For YTaW4 (F-43m), the aim is a formation energy of 0.0869 eV/atom within 0.0006 eV/atom. The share of W replaced by Mo is varied, and each setting is calculated with PBE in SIESTA. We were able to run the calculations at 0, 25, 50, 75 and 100 %, and at no other settings.

We begin at 50 %, which yields 0.0971 eV/atom. The first value is too high. A run at 25 % is needed to establish the direction, and it gives 0.0994 eV/atom. Since the step increased the distance to the target, the next setting is 100 %, on the other side. It gives 0.0868 eV/atom. This is within the tolerance of the target, so the search ends here. If the runs are interpolated, 0.0869 eV/atom itself corresponds to roughly 99.5 %.